### Searching crystals that contain zinc for a target lattice thermal conductivity at 300 K

Among 11 crystals that contain zinc, which one has a lattice thermal conductivity at 300 K of 9.9 W/(m K), within 1.0 W/(m K)? We calculate the lattice thermal conductivity at 300 K one candidate at a time with PET-OMAD-S+D3(BJ) in UPET 0.3.1. To start with, this is the Debye temperature of each candidate from earlier calculations:

```
candidate   structure  elastic Debye temperature (K)
Zn2SiGeAs4        I-4                         334.78
MgZnHgS3         P3m1                         236.82
MgZnSe2        P6_3mc                         237.64
MgZn5Se6         Pmm2                         259.96
Zn2SiGeP4         I-4                         446.67
MgZn5Te6         Pmm2                         210.90
ZnBeS2         Pmc2_1                         467.77
ZnO          wurtzite                         370.72
Zn3Te2Se         Imm2                         232.70
Zn2SiGeSb4        I-4                         246.70
Zn5Te2Se2S        R3m                         254.13
```

What guides the choice is a trend in earlier results for crystals that contain zinc: where the Debye temperature is higher, the lattice thermal conductivity at 300 K is mostly higher too.

1. Our first pick is Zn2SiGeP4. It comes out at 35.3 W/(m K).
2. The result is too high, so a crystal with a lower Debye temperature comes next: MgZn5Se6, with a Debye temperature of 259.96 K. It gives 10.6 W/(m K).

That settles it: this crystal is the one we were looking for.